### Screening crystals of four elements by formation energy

Target: formation energy of -0.7598 eV/atom ± 0.0600 eV/atom among 9 crystals of four elements. Candidates are calculated one by one with PBEsol in VASP.

The table lists the mean atomic mass, known beforehand, for each candidate.

```
candidate    structure  mean atomic mass (u)
MgCuW2O8            P2                    49
CoNi3Si3Ge        Imm2                    49
K2LaLuTe4         C2/m                   113
Mg3PbTe2Se2         Cm                    87
TaZn2SbAs4        Pmm2                    92
ZnInBiTe           R3m                   129
NbMo2CN2         P-6m2                    54
ZrTaRuN3           P-6                    69
LiAlCo2O4         C2/m                    27
```

Earlier results for crystals of four elements show that those with a higher mean atomic mass mostly have a higher formation energy. This guides the choice of the next candidate. Starting with LiAlCo2O4: -1.6444 eV/atom. To bring the value up, ZrTaRuN3 is chosen for its higher mean atomic mass (69 u). Result: -0.6832 eV/atom. A straight line through the last two results puts the target at a mean atomic mass of about 66 u. Nearest remaining: NbMo2CN2 (54 u), which gives -0.7681 eV/atom. The result is close enough to -0.7598 eV/atom, and the search ends with this crystal.